**Looking through crystals of three elements for the right effective electron mass**

Which of the 11 crystals of three elements has an effective electron mass of 0.34 mₑ, give or take 0.03 mₑ? I checked one candidate at a time with revPBE calculations in VASP 6.6.1. The table below collects the minimum direct gap of the candidates from earlier calculations.

```
candidate	structure	minimum direct gap (eV)
Zn5SnS6	P3m1	1.0
InBN2	P3m1	0.7
Sc2AlN3	I4/mmm	0.5
VAlC2	R3m	1.4
MgCd3Se4	Amm2	0.9
AlB2N3	I-4m2	3.6
Si3Ge3N8	R-3m	1.7
Li4BrCl3	Cmmm	5.4
Si3SnC4	Amm2	1.3
Zn5HgS6	P3m1	0.9
Zn5PbS6	P3m1	1.4
```

Earlier results for crystals of three elements show that those with a larger minimum direct gap mostly have a larger effective electron mass as well, so I used that to guide the choice.

The first candidate was MgCd3Se4, and its effective electron mass came out as 0.10 mₑ.

That is too low, so the next candidate needed a larger minimum direct gap: Si3Ge3N8, with 1.7 eV. It gave 0.34 mₑ.

That puts it within the tolerance, so I stopped the search with this crystal.